For AlGa2SbAs2 (P3m1), the question is what thickness of a film with (11-20) faces gives an ionisation energy of 5.303 eV, within 0.020 eV. Runs at different settings were calculated in SIESTA with LDA. For the relaxation of the crystal structures, r2SCAN was used, a different method from the one behind these values. Only a fixed set of settings is available for the runs, namely 4.1, 6.2, 8.2 and 10.3 Å.

A first run is made at 6.2 Å, and it gives 5.130 eV. The result lies below the target, but with only one run it is not clear which way to move. A second run at 4.1 Å gives 5.313 eV. This meets the target of 5.303 eV within the tolerance, and the search ends.